We want to know at which shear strain between [100] and [001] the Fermi velocity of WGe2 (I4/mmm) comes to 4.745 ×10⁵ m/s, allowing 0.006 ×10⁵ m/s either way. PBE calculations in CP2K will tell us. In this exercise, calculations are limited to 0, +1.5, +3 and +4.5 %.

Our first run is at +3 %. The result is 4.687 ×10⁵ m/s. The value lies below the target, and one run alone does not show the direction. So we also calculate at +1.5 % and get 4.634 ×10⁵ m/s.

From a straight line through the last two points, the target should lie near +4.6 %. The closest setting we can use is +4.5 %, and there the result is 4.743 ×10⁵ m/s. We are within the tolerance now, so the search stops here after three runs.